The aim was to find the biaxial strain in the (0001) plane that brings the band gap of MgZnTe2 (P3m1) to 2.00 eV, within a tolerance of 0.01 eV, on the basis of HSE03 calculations carried out in VASP. The geometries were taken from earlier relaxations performed with PBEsol. Runs can be carried out only at -1.6, -0.8, 0, +0.8 and +1.6 %, with no intermediate settings.

At 0 %, the initial run returns 2.04 eV. The result lies above the target. Because the direction of change is not yet known, a second run at +1.6 % was performed, which gives 1.92 eV. The linear estimate based on the last two runs is about +0.53 %, and the closest setting that can be used, +0.8 %, gives 2.00 eV. The result lies close enough to 2.00 eV to fall within the tolerance, and no further runs are needed.